This search uses r2SCAN in the unnamed code to find out at which share of Ag replaced by Cd the volume per atom of InAg3 (Cu3Au type) comes to 20.183 Å³, within 0.200 Å³. For this, the options are 0, 16.7, 50, 83.3 and 100 %, with nothing outside that list.

We start at 100 %, which gives 22.761 Å³. Run one used an extreme setting, and its value was too high. That leaves settings on one side only, and 83.3 % comes next, giving 21.896 Å³.

Drawing a straight line through the last two results puts the target near 50 %. We run the nearest available setting, 50 %, and get 20.163 Å³. This is close enough to 20.183 Å³, and the search ends.